### Adjusting biaxial strain in the (001) plane to reach a target minimum direct gap in GaCuSeS (Cc)

Calculations at the PBE level in VASP are used here to find at which biaxial strain in the (001) plane the minimum direct gap of GaCuSeS (Cc) equals 0.289 eV, within 0.005 eV. We can run the calculations at -0.75, 0, +0.75 and +1.5 %, and at no other settings.

Starting at 0 %, the calculation gives 0.353 eV.

That is too high, and one run does not show which way to go, so a second run follows at +1.5 %. It gives 0.289 eV. That is close enough to 0.289 eV, and the search stops after two runs.